## Finding the share of Cd replaced by Zn that gives CdO (rock salt) the wanted shear modulus

At which share of Cd replaced by Zn does the shear modulus of CdO (rock salt) reach 57.48 GPa, within 0.50 GPa? To answer this, we ran PBE calculations in SIESTA. We only have calculations at 0, 25, 50, 75 and 100 %, so those are the settings to choose from.

A first calculation at 100 % comes out at 89.92 GPa. An extreme setting was tried first. The value there is too high. Only one direction is left open. Setting 50 % is run next. It yields 60.83 GPa. Since the last step helped but not enough, we push on to 25 %, which gives 57.81 GPa. That is within the tolerance, so the search stops here.

The table below lists every run from the text above, from first to last.

```json
[
  {"share replaced (%)": 100, "shear modulus (GPa)": 89.92},
  {"share replaced (%)": 50, "shear modulus (GPa)": 60.83},
  {"share replaced (%)": 25, "shear modulus (GPa)": 57.81}
]
```